**Which of the crystals that contain tantalum has the wanted formation energy**

This search covers 14 crystals that contain tantalum. The target is a formation energy of −0.9154 eV/atom, within 0.0200 eV/atom, and each candidate gets its own r2SCAN+D3(BJ) run in VASP. The mean atomic mass of each candidate is already known:

```
candidate          mean atomic mass (u)
TaNbTe2Se2 (P3m1)                 114.5
Ta2I2F11 (C2)                      55.0
YTaSe2S4 (Pm)                      69.5
TaSnSe4 (P2/m)                    102.6
HfTaSe4 (P-3m1)                   112.6
YTaSe5S (Pm)                       87.1
TaWS4 (R3m)                        82.2
TaNbW2S8 (Cm)                      74.8
TaW3TeS7 (Cm)                      90.4
TaMoS4 (Cm)                        67.5
TaMoSe2S2 (P3m1)                   83.2
TiTaSe4 (P-3m1)                    90.8
TaS2 (P6_3/mmc)                    81.7
TaWS4 (Pm)                         82.2
```

Among crystals that contain tantalum, mean atomic mass and formation energy mostly rise together: a higher mean atomic mass tends to mean a higher formation energy. This guides our choice.

The search begins with TaWS4 (R3m). The result is −1.1049 eV/atom. The value is below the target. We move to a higher mean atomic mass and try TaW3TeS7 (90.4 u), which gives −0.9235 eV/atom. That is the crystal we were after. The search ends.